Sc6FeSb2 (P-62m) and share of Sc replaced by Hf: a step-by-step search for a wanted volume per atom

Here we search for the share of Sc replaced by Hf that brings the volume per atom of Sc6FeSb2 (P-62m) to 20.148 Å³, to within 0.010 Å³. Each trial is a calculation with PBEsol in Quantum ESPRESSO. Only 0, 16.7, 66.7, 83.3 and 100 % are available as settings for the runs, and any answer must be chosen from among them.

To get started, we calculate at 0 % and obtain 21.040 Å³. Since the first run sat at the edge of the available settings and its value was too high, all remaining candidates lie on one side. Of these, 66.7 % comes next, and it gives 20.168 Å³. The last step went in the right direction but not far enough, so we continue further to 83.3 %. This gives 20.142 Å³. This is close enough to 20.148 Å³ to count as a match, so no further runs are needed. In total we made three runs.